At which biaxial strain in the (10-10) plane does the band gap of ZnS (wurtzite) reach 2.27 eV, within 0.01 eV? We answer this with PBEsol calculations in SIESTA. Only the settings -0.75, 0, +0.75 and +1.5 % are available for runs.

We start at 0 % and obtain 2.37 eV. This is too high, and one run does not show which way to go. A second run at +0.75 % gives 2.27 eV. This falls within the tolerance. The search is complete after two runs.